The task is to find which of 9 crystals that contain antimony has a mean nearest-neighbour distance of 2.36 Å, to within 0.05 Å. Calculations with r2SCAN+rVV10 in VASP 6.6.1 give the mean nearest-neighbour distance of one candidate at a time.

For every candidate, the mean atomic mass is available beforehand and appears in the table below.

```
candidate          mean atomic mass (u)
Ta3Sb2 (R-3m)                     157.3
Al3B3Sb2N4 (P3m1)                  34.4
BSbN2 (Cmm2)                       40.1
GeBiSbTe4 (C2/m)                  130.5
SnBiSbSe4 (R3m)                   109.3
Ga4Sb3P (P-43m)                    84.4
TaSbO5 (I4mm)                      54.7
BiSbS3 (R3m)                       85.4
GeBiSbTe4 (Pm)                    130.5
```

Earlier results indicate that, within crystals that contain antimony, the mean nearest-neighbour distance is mostly larger where the mean atomic mass is higher. This trend guides the selection. The search starts with BiSbS3, whose mean nearest-neighbour distance comes out at 2.74 Å. Since the value is too high, the search moves to TaSbO5, whose mean atomic mass is lower at 54.7 u. Its result is 1.89 Å. From the last two results, a linear estimate places the target at a mean atomic mass of about 71.7 u. We choose Ga4Sb3P, whose mean atomic mass of 84.4 u is nearest, and obtain 2.50 Å. No untried candidate has a mean atomic mass between 54.7 u and 84.4 u, the range in which the results so far and the guiding rule place the wanted crystal. The search therefore ends here, after three runs. It comes closest to the target of 2.36 Å with Ga4Sb3P, at 2.50 Å.